Calculations with r2SCAN0, carried out in VASP for one candidate after another, are used to find which of 17 crystals of three elements has a band gap of 4.805 eV within 0.200 eV. Before these calculations, all structures were relaxed with PBEsol. For every candidate the mean atomic mass is known in advance. The values are given below.

| candidate | mean atomic mass (u) |
|---|---|
| Ge2TeS (Cm) | 76.23 |
| Si3GeO8 (Immm) | 23.74 |
| CdHg4S5 (R3m) | 107.51 |
| GaAlAs2 (P3m1) | 61.64 |
| TiSiC2 (R3m) | 24.99 |
| VTl3Se4 (I-43m) | 122.50 |
| LaAlO3 (R-3c) | 42.78 |
| CaCN2 (R-3m) | 20.03 |
| MgSnO2 (P2_1/m) | 43.75 |
| LuTaO4 (Cmmm) | 69.99 |
| NaTaO3 (P4/mbm) | 50.39 |
| YScN2 (R3m) | 40.47 |
| AlInAs2 (P-4m2) | 72.91 |
| TiSn3O6 (P4/mmm) | 50.00 |
| BaCaF4 (R-3m) | 42.23 |
| ZrTiO4 (F-43m) | 33.85 |
| ScGaO3 (R-3) | 32.54 |

For crystals of three elements, earlier results link a higher mean atomic mass to a smaller band gap in most cases. The choice of the next candidate follows this rule.

1. The search starts with AlInAs2. Its band gap is 2.461 eV.
2. Below the target as it is, this result calls for a crystal with a lower mean atomic mass. The choice falls on LaAlO3, with 42.78 u, which gives 6.670 eV.
3. Drawing a straight line through the last two points, one expects the target at a mean atomic mass of roughly 56.13 u. The nearest remaining crystal is GaAlAs2, with 61.64 u, which yields 2.503 eV.
4. The linear estimate from the last two results is a mean atomic mass of about 51.22 u. Closest to this among those left is NaTaO3 at 50.39 u, giving 4.803 eV.

With this result inside the tolerance, the search among the crystals stops here.